**Biaxial strain in the (001) plane as a means of setting the mean nearest-neighbour distance of CaMgAsI (Pmm2)**

We determine the biaxial strain in the (001) plane at which the mean nearest-neighbour distance of CaMgAsI (Pmm2) reaches 2.7441 Å to within 0.0005 Å, using MACE-MPA-0 calculations in MACE. Runs are available exclusively at 0, +0.5, +1 and +1.5 %, and no intermediate settings were examined.

Starting at 0 %, we obtain 2.7334 Å. The result to date is too low. It is established that stretching a crystal usually moves its atoms apart, so the search continues with +1 %, for which a value of 2.7405 Å is obtained. A linear estimate based on the last two runs places the target near +1.51 %. The closest setting available is +1.5 %, which yields 2.7439 Å. As this matches 2.7441 Å within the tolerance, the procedure is complete after three runs.

The table below collects every run reported here, in the sequence in which it was performed.

```
strain (%)  mean nearest-neighbour distance (Å)
0                                        2.7334
1                                        2.7405
1.5                                      2.7439
```